## Finding the pressure that gives Ba2NbBiO6 (P4/mmm) a chosen volume per atom

Our task is to find the pressure for which the volume per atom of Ba2NbBiO6 (P4/mmm) comes to 15.980 Å³, allowing a deviation of 0.060 Å³. The calculations are done with MACE-MPA-0 in MACE 0.3.16. Runs were not possible at arbitrary settings. We could use 0, 2.5, 5, 7.5 and 10 GPa and no others.

A first run at 0 GPa returns 16.379 Å³. The result so far is too high. Since pressure lowers the volume per atom, the next setting should lie on the side that corrects this, so we ran 2.5 GPa, which gave 16.008 Å³. That is close enough to the target of 15.980 Å³, and no further runs were needed. In total the search took two runs.